Which of the crystals that contain hafnium has the required band gap

Using r2SCAN+rVV10 in VASP, we calculate the band gap of 11 crystals that contain hafnium one by one until we find a value within 0.200 eV of 1.438 eV. Keep in mind that the geometries come from an earlier relaxation with PBEsol. The mean atomic mass is already known for every candidate and is listed below.

| candidate | structure | mean atomic mass (u) |
|---|---|---|
| Mg2HfSnO6 | P4/mmm | 44.18 |
| HfSi3C4 | R3m | 38.85 |
| HfTiB2 | Pmc2_1 | 61.99 |
| Hf4C3N | R-3m | 95.50 |
| HfTiO4 | P-4m2 | 48.39 |
| CaLiHfNbO6 | F-43m | 41.44 |
| HfVO4 | I-4m2 | 48.90 |
| Zr3HfO8 | P-42m | 48.35 |
| ScHfSi | P6_3/mmc | 83.84 |
| Hf3N2O3 | Cmcm | 76.44 |
| HfNbSi2 | Pmmm | 81.89 |

We rely on a trend seen earlier for crystals that contain hafnium: where the mean atomic mass is higher, the band gap is mostly smaller. This helps decide which candidate comes next.

The first candidate is CaLiHfNbO6, and its band gap comes out at 3.037 eV. To bring the value down toward the target, we try a higher mean atomic mass. HfTiB2, at 61.99 u, gives 0.000 eV. The last two results, joined by a straight line, indicate a mean atomic mass of about 52.26 u. The next candidate is therefore HfVO4, whose mean atomic mass of 48.90 u is closest, and the calculation gives 0.000 eV. That is below the target, so the next candidate should have a lower mean atomic mass: Mg2HfSnO6, whose mean atomic mass is 44.18 u. It gives 1.379 eV. This crystal meets the target of 1.438 eV within the tolerance, so it is the one we were looking for, found after four runs.